For SiO2 (P3_221), we search for the shear strain between [1-100] and [0001] at which the minimum optical phonon frequency equals 114.97 cm⁻¹ within 0.50 cm⁻¹. All runs use PBEsol in the unnamed code. Runs are possible at 0, +2.25, +4.5 and +6.75 %, and at no other setting.

We begin with 0 %. The result is 119.43 cm⁻¹. We start at the end of the available settings, and the value comes out too high. The remaining settings all lie on one side, so we take +4.5 % next and find 115.11 cm⁻¹. This matches the target 114.97 cm⁻¹ within the tolerance, so no further run is needed. The search uses two runs.